**Tuning the band gap of Sb2Te2Se (single layer) through the biaxial strain in its plane**

My goal was a band gap of 1.402 eV for Sb2Te2Se (single layer), within 0.010 eV, by adjusting the biaxial strain in its plane. I did the calculations in GPAW at the GLLB-SC level. Before these calculations I had relaxed the crystal structures with PBE. I can't choose the setting freely. The runs can be done at 0, +0.5, +1 and +2 % and at no other values.

At 0 %, the first result was 1.437 eV. The value from my first run was too high, and that run had used the last setting available in that direction. That left one side only, so I tried +1 % and got 1.337 eV.

A linear estimate from the two latest runs gives about +0.35 %. The nearest available setting is +0.5 %, and there the result was 1.396 eV. Close enough to the target, so I stopped here.